The question here is which of 12 crystals with the rock-salt structure that contain nitrogen has a volume per atom of 13.2 Å³, to within 0.3 Å³. I calculated the volume per atom of the candidates one after another with SevenNet-0, using SevenNet.

The following table lists the mean atomic mass, already known for every candidate.

```json
[
  {"candidate": "GdN", "mean atomic mass (u)": 86},
  {"candidate": "GaN", "mean atomic mass (u)": 42},
  {"candidate": "LuN", "mean atomic mass (u)": 94},
  {"candidate": "LaN", "mean atomic mass (u)": 76},
  {"candidate": "AlN", "mean atomic mass (u)": 20},
  {"candidate": "VN", "mean atomic mass (u)": 32},
  {"candidate": "InN", "mean atomic mass (u)": 64},
  {"candidate": "CrN", "mean atomic mass (u)": 33},
  {"candidate": "ScN", "mean atomic mass (u)": 29},
  {"candidate": "TmN", "mean atomic mass (u)": 91},
  {"candidate": "MoN", "mean atomic mass (u)": 55},
  {"candidate": "YN", "mean atomic mass (u)": 51}
]
```

Within crystals with the rock-salt structure that contain nitrogen, earlier calculations show that the volume per atom mostly rises together with the mean atomic mass, such that a higher mean atomic mass means a larger volume per atom. The search followed this trend. The first candidate was MoN, for which I obtained a volume per atom of 10.3 Å³. The value falls short of the target. I therefore chose a candidate with a higher mean atomic mass, namely LaN (76 u), and obtained 18.7 Å³. A straight line through the last two results puts the target at a mean atomic mass of about 62 u. Of the remaining candidates, InN comes closest, at 64 u, and it gave 13.1 Å³. The crystal thus meets the criterion, and the search was complete after three runs.